## Adjusting the pressure to reach a required minimum direct gap of Al2GaInN4 (P-42m)

The aim is to find the pressure that brings the minimum direct gap of Al2GaInN4 (P-42m) to 3.413 eV, with a tolerance of 0.020 eV. Runs were done with GLLB-SC in GPAW. All structures were relaxed with PBE before these calculations were carried out. Runs can only be performed at the following settings: 0, 2.5, 5 and 7.5 GPa.

Starting at 0 GPa, the result is 3.108 eV. A result that is too low at the edge of the range leaves only one direction open. Accordingly, 5 GPa was chosen next, giving 3.313 eV. A straight line through the last two runs reaches the target at about 7.4 GPa. The nearest available setting is 7.5 GPa, which gives 3.413 eV. This falls within the tolerance, so the search is complete after three runs.